Screening crystals of space group P-3m1 that contain sulfur by density

Which of 10 crystals of space group P-3m1 that contain sulfur has a density of 5.535 g/cm³, within 0.200 g/cm³? The density is calculated with r2SCAN+D3(BJ) in VASP, one candidate at a time. The mean atomic mass of each candidate is already known and is listed below.

```
candidate    mean atomic mass (u)
Sb2S3                          68
Mg2Al2Te2S3                    50
As4SeS                         68
TaMoS4                         68
ReWS4                          83
W2Se3S                        106
Sb4SeS                        100
ZrWS4                          67
Pt3SnS8                        80
Bi4SeS                        158
```

Earlier results for crystals of space group P-3m1 that contain sulfur show that those with a higher mean atomic mass mostly have a higher density. This guides the choice of the next candidate. Starting with Bi4SeS, the density comes out as 8.746 g/cm³. The result is too high. With a lower mean atomic mass of 100 u, Sb4SeS is next and gives 6.088 g/cm³. Joining the last two results by a straight line gives a mean atomic mass of about 88 u. Among those left, ReWS4, at 83 u, is nearest. Its result is 7.730 g/cm³. For ReWS4, the result lies further from the target than before. This shows that the mean atomic mass does not determine everything. We are above the target, so we move to a lower mean atomic mass and take Mg2Al2Te2S3 (50 u). The result is 3.524 g/cm³. A straight line through the last two results puts the target at a mean atomic mass of about 66 u. Of the remaining candidates, ZrWS4 comes nearest, at 67 u, and gives 5.572 g/cm³. This is the crystal sought. It was found after five runs.